The question was at which pressure the density of AlBiS3 (R3c) reached 5.524 g/cm³, within 0.006 g/cm³. I answered it with calculations using LDA in GPAW. The set of settings open to calculation was 0, 0.5, 1 and 1.5 GPa, and nothing else.

My first run was at 0 GPa. It gave 5.404 g/cm³.

With the result too low, I used the fact that pressure raises the density to pick the side of the next step. 1 GPa gave 5.484 g/cm³.

A straight line through the last two runs reached the target at about 1.50 GPa. The nearest available setting was 1.5 GPa, which gave 5.523 g/cm³.

That matched the target of 5.524 g/cm³ within the tolerance, so I stopped.

The table below lists every run from above, in the order it was made.

| pressure (GPa) | density (g/cm³) |
|---|---|
| 0 | 5.404 |
| 1 | 5.484 |
| 1.5 | 5.523 |